At which biaxial strain in the (111) plane does the strain normal to the plane of YZn (CsCl type) come to 1.2 %, within 0.1 %? Calculations with PBEsol in the unnamed plane-wave code give the answer. Calculations are available only at the following settings: -2, -1, +1 and +2 %.

A first calculation at -1 % yields 0.6 %.

We know that a crystal that is stretched in a plane usually gets thinner across it. With the value too low, the next run uses -2 % and gives 1.2 %. This is within the tolerance, so the search stops here.